# Finding the share of In replaced by Sn that gives Sc3InB (Pm-3m) its target density

The question for Sc3InB (Pm-3m) is at which share of In replaced by Sn its density reaches 4.20 g/cm³, within 0.01 g/cm³. We answer it with r2SCAN calculations in VASP. We can run the calculations at 0, 33.3, 66.7 and 100 % and at no other settings.

The first run, at 66.7 %, gives 4.31 g/cm³. Too high so far. One run is not enough to know which way to go, so a second one at 100 % follows, giving 4.36 g/cm³.

That moved away from the target, so we switch to the other side and try 33.3 %. Result: 4.26 g/cm³. Still short of the target after a step in the right direction, we continue to 0 %, which gives 4.20 g/cm³. That result is within the tolerance, which wraps up the search after four runs.